The task is to pick out, from 11 crystals of space group Cm, one with a band gap of 0.87 eV within 0.07 eV. The candidates are calculated singly with PBE+D3 in CP2K. For the geometry, we relied on structures relaxed earlier with PBE.

The mean atomic mass is already known for every candidate and is listed below.

| candidate | mean atomic mass (u) |
|---|---|
| GaB4P5 | 26.78 |
| Al2Ga2InAs5 | 68.28 |
| GaIn3Sb4 | 112.65 |
| AlGaIn2Se6 | 80.02 |
| Al3Ga2InN6 | 34.94 |
| AlGa4Sb3P2 | 73.31 |
| GaInO3 | 46.51 |
| Al2GaP3 | 36.10 |
| Ga8Sb3As5 | 81.10 |
| AlGa3Bi2As2 | 100.49 |
| In3AsPN | 77.39 |

For crystals of space group Cm, past results suggest that a smaller band gap usually comes with a higher mean atomic mass. We pick candidates with that in mind.

First up is Ga8Sb3As5, with a band gap of 0.00 eV. Since we fell short, the next candidate is GaInO3, whose mean atomic mass is lower at 46.51 u. It comes out at 1.11 eV. The value is too high, so we went for Al2Ga2InAs5, which has a higher mean atomic mass of 68.28 u. It gives 0.50 eV. We are stopping the search at this point. Based on what we have computed and on the rule we followed, the wanted mean atomic mass lies somewhere between 46.51 u and 68.28 u. None of the candidates still untried sits in that interval. For the record, GaInO3's value of 1.11 eV was the closest we got.